# Setting the band gap of CaSe (rock salt) by way of the shear strain between [001] and [110]

The question is at what shear strain between [001] and [110] the band gap of CaSe (rock salt) equals 1.971 eV, give or take 0.005 eV. Each run is a PBE+D3(BJ) calculation in GPAW 26.7.0. The available settings are 0, +1.12, +2.25 and +3.38 %, and no others.

A first run at 0 % comes out at 2.004 eV. Too high on the first run, at the edge of the range. Only one direction is left to search. With +2.25 %, the result is 1.937 eV. Drawing a straight line through the last two results gives roughly +1.1 %. The nearest setting we can use is +1.12 %, and it gives 1.971 eV. That matches 1.971 eV within the tolerance, so no more runs are needed.